## On the biaxial strain in the (11-20) plane needed for a given mean nearest-neighbour distance in SiC (wurtzite)

To find the biaxial strain in the (11-20) plane that brings the mean nearest-neighbour distance of SiC (wurtzite) to 1.882 Å within 0.001 Å, runs with MACE-MPA-0 in MACE are made at several settings. Runs could be performed at -1.6, -0.8, 0, +0.8 and +1.6 % and at no other settings.

Starting at 0 %, the value obtained is 1.901 Å. The value so far was too high. Since stretching a crystal usually moves its atoms apart, the next run moved to -1.6 %, which gave 1.882 Å. Since this is within the tolerance of the target value, the search was complete after two runs.